At which biaxial strain in the (010) plane does the volume per atom of Ti5Ir6Mo (Pm) come to 14.481 Å³, within 0.030 Å³? Calculations with PBEsol, performed in the unnamed plane-wave code, are used to answer this. Calculations are available only at the following settings: -1.5, -0.75, 0, +0.75 and +1.5 %.

An initial run is made at -0.75 % and gives 14.560 Å³.

With the result too high, the next setting is chosen on the side indicated by physics: stretching a crystal usually gives it more volume. The run at -1.5 % returns 14.435 Å³.

The neighbouring settings -1.5 % and -0.75 % give results on either side of 14.481 Å³, and both miss the tolerance. The best available setting is therefore -1.5 %, with 14.435 Å³. On a straight line between the two results, the target corresponds to about -1.22 %.